Calculations with SevenNet-0, run in SevenNet, are used here to find which of 12 films that contain cadmium has a surface energy of 0.733 J/m², within a tolerance of 0.030 J/m², testing one candidate at a time. The starting point is the mean nearest-neighbour distance of each candidate, which earlier calculations have already supplied:

| candidate | crystal structure | film | mean nearest-neighbour distance (Å) |
|---|---|---|---|
| Zn3CdO4(010) | Cm | 8.3 Å | 1.98 |
| MgZnCdO3(11-20) | P3m1 | 9.4 Å | 2.05 |
| CdSnO3(001) | Pnma | 8.3 Å | 2.12 |
| MgCd2C3N6(010) | C2/m | 5.2 Å | 1.47 |
| Cd5Te4S(11-20) | R3m | 4.5 Å | 2.69 |
| CdHgSeS(11-20) | R3m | 6.5 Å | 2.56 |
| Mg4CdO5(010) | Immm | 4.4 Å | 2.15 |
| Zn2CdS3(110) | Cmc2_1 | 11.7 Å | 2.36 |
| CdSiP2(11-20) | R3m | 5.9 Å | 2.28 |
| MgCdTeS(11-20) | R3m | 8.6 Å | 2.53 |
| ZnCd2HgO4(11-20) | P3m1 | 5.2 Å | 2.05 |
| MgCdSe2(11-20) | R-3m | 7.9 Å | 2.62 |

The choice of candidates is guided by what earlier results show for films that contain cadmium: a larger mean nearest-neighbour distance usually comes with a lower surface energy. The calculation for Zn2CdS3(110), the first candidate, gives 0.393 J/m². The result is below the target. Turning to a crystal with a smaller mean nearest-neighbour distance, we pick Zn3CdO4(010) (1.98 Å) and get 0.715 J/m². This result is within the tolerance, and so this crystal is the answer to the search.